For 10 crystals that contain silicon I look for an effective electron mass of 0.354 mₑ, allowing 0.010 mₑ. The effective electron mass is calculated in GPAW 26.7.0 with GLLB-SC, one candidate after another. The structures used here had been relaxed beforehand with PBEsol, not with the method of the calculations themselves. I list the band gap of each candidate as found in earlier calculations.

```
candidate     structure  band gap (eV)
SiGe3O8            Immm           4.34
SiGe5Sn3C9         P31m           2.16
Si5SnC6              Cm           1.88
Si3GeO8            Pmmm           6.46
Si3GeSn2          I-4m2           0.57
KAlSiO4            P6_3           8.65
SiC         zinc blende           2.50
Si3CO8               C2           9.88
Si3Ge2SnN8         C2/m           2.86
Si5PbN8           F-43m           3.60
```

Earlier results for crystals that contain silicon show that those with a larger band gap mostly have a larger effective electron mass, and I use this to guide the choice. The first candidate is Si5SnC6, and its effective electron mass comes out as 0.315 mₑ. That is too low, so I turn to a crystal with a larger band gap: Si3Ge2SnN8, whose band gap is 2.86 eV. It gives 0.359 mₑ. The search is complete after two runs, since this is the crystal sought.